We want to know at what share of P replaced by As the volume per atom of GaIn3P4 (Amm2) comes to 26.504 Å³, give or take 0.100 Å³. To find out, we run MACE-MPA-0+D3(BJ) in MACE 0.3.16. Calculations are limited to this set: 0, 25, 50, 75 and 100 %.

We start at 25 % and get 25.142 Å³. The value is below the target, but from a single run we cannot tell the direction. A second run at 0 % gives 24.536 Å³. The linear estimate from the last two runs is about 81 %. At 75 %, the nearest available setting, we get 26.553 Å³. That is close enough to 26.504 Å³, and the search ends after three runs.